This brief looks among 11 crystals of space group C2 for one with a minimum direct gap of 5.375 eV, with a tolerance of 0.100 eV. Runs use r2SCAN in the unnamed code, one candidate at a time.

I start from the formation energies of the candidates, which earlier calculations provide:

```
candidate      formation energy (eV/atom)
In2CuAgTe2Se2                       -0.44
Au4N3Cl3                             0.76
Si5Ge6Sn                             0.04
Mg6TeS5                             -1.54
LuScSi2O7                           -3.47
Al2Cu2SeS3                          -0.93
Si4Se7S                             -0.54
Ge4Se7S                             -0.32
Na2Al2SeS3                          -1.39
Sn4Se7S                             -0.39
Al2Ag2TeSe3                         -0.66
```

Guide for the choice: in earlier results for crystals of space group C2, crystals with a higher formation energy have mostly had a smaller minimum direct gap.

The first candidate is Sn4Se7S, and its minimum direct gap comes out as 1.755 eV. Below the target, so the next candidate should have a lower formation energy. LuScSi2O7, at -3.47 eV/atom, gives 5.377 eV. This crystal meets the target, which ends the search after two runs.